Determination of the biaxial strain in the (0001) plane giving a set band gap for AlGaIn4As6 (P3m1)

The biaxial strain in the (0001) plane is sought at which the band gap of AlGaIn4As6 (P3m1) comes to 0.69 eV, within 0.01 eV. The band gap is calculated with HSE06 in VASP. All structures were first relaxed with LDA. Only the settings 0, +0.8, +1.6 and +2.4 % are available for calculation.

The first run is at 0 % and gives 0.76 eV.

Since the first run already sat at an end of the range and came out too high, every remaining candidate lies on one side of it. Next: +1.6 %. Result: 0.69 eV.

The target is 0.69 eV, and this result is within the tolerance. Total: two runs.